**How the biaxial strain in the (100) plane controls the band gap of CaCdF4 (P4/mmm)**

Using GPAW and PBE, we look for the biaxial strain in the (100) plane at which the calculated band gap of CaCdF4 (P4/mmm) equals 4.15 eV, allowing a deviation of 0.01 eV. The set of possible settings is fixed: runs can be made at -1.6, -0.8, 0, +0.8 and +1.6 %, but not at any other value.

The first calculation, at 0 %, yields 4.07 eV. That is below the target, but one point is not enough to know in which direction to move. A second run at +0.8 % gives 4.04 eV. The linear estimate based on the last two runs is about −2.13 %. Since −1.6 % is the nearest setting we have, we run there and find 4.14 eV. This result is within the tolerance, which completes the search.

Taken together, the calculations above make up the following list of runs, given in chronological order.

| strain (%) | band gap (eV) |
|---|---|
| 0 | 4.07 |
| 0.8 | 4.04 |
| −1.6 | 4.14 |